How the strain along [0001] under uniaxial stress must be set to reach the wanted volume per atom in TaN (WC type)

The volume per atom of TaN (WC type) is to be brought to 10.94 Å³, within 0.01 Å³, by choosing the strain along [0001] under uniaxial stress. Each run is an r2SCAN calculation in the unnamed code. Restrict the search to 0, +1.2, +2.4 and +3.6 %, since these are the only settings at which runs can be carried out.

Run 1 at 0 %: 10.77 Å³. The current result is too low. Given that stretching a crystal usually gives it more volume, +2.4 % is the sensible next choice, and it yields 10.94 Å³. This is within the tolerance of the target, so the search ends here.